We have 8 films with (100) faces that contain copper and want one with a work function of 4.40 eV, give or take 0.04 eV. The work function is obtained from PBEsol calculations in VASP, for one candidate after another.

The mean nearest-neighbour distance of each candidate is known from earlier calculations and is listed below.

```
candidate      crystal structure    film  mean nearest-neighbour distance (Å)
Cu2AgSn2(100)               C2/m   3.9 Å                               2.6662
CoCu(100)                   C2/m   4.0 Å                               2.3744
CoCuO4(100)                 Cmmm   9.1 Å                               1.8196
CoCuAg2(100)                Ama2   4.3 Å                               2.4911
Zr4CuAg(100)                C2/m  17.1 Å                               2.8438
KCu3S2(100)                 C2/m   6.6 Å                               2.3426
Ni3Cu4(100)                 C2/m   4.1 Å                               2.4093
Al2Cu(100)                I4/mcm  12.0 Å                               2.4928
```

We choose with a rule drawn from earlier results for films with (100) faces that contain copper: a larger mean nearest-neighbour distance mostly means a smaller work function.

1. We calculate Zr4CuAg(100) first and obtain 3.86 eV.
2. Too low. The next candidate, Cu2AgSn2(100), has a smaller mean nearest-neighbour distance (2.6662 Å) and gives 4.22 eV.
3. Fitting a straight line to the last two results gives a mean nearest-neighbour distance of about 2.5774 Å for the target. The best match left is Al2Cu(100), with 2.4928 Å, and it gives 4.42 eV.

Since the result lies within the tolerance, this is the crystal sought and no further candidates need checking.